A search was made for the share of Cd replaced by Zn at which the density of Cd4Te2SeS (Amm2) equals 5.274 g/cm³ to within 0.008 g/cm³, using SevenNet-l3i5 as implemented in SevenNet. Calculations are available only at 0, 25, 50, 75 and 100 %, so the search is confined to these settings.

A first run at 100 % produces 5.082 g/cm³. With the first run placed at one end of the range of settings and its result too low, the remaining candidates all lay on one side, and the following run, at 75 %, gave 5.153 g/cm³. The straight line connecting the two latest results crosses the target at about 32 %, and the nearest available choice, 25 %, gives 5.279 g/cm³. This is close enough to the target of 5.274 g/cm³, and the search ended after three runs.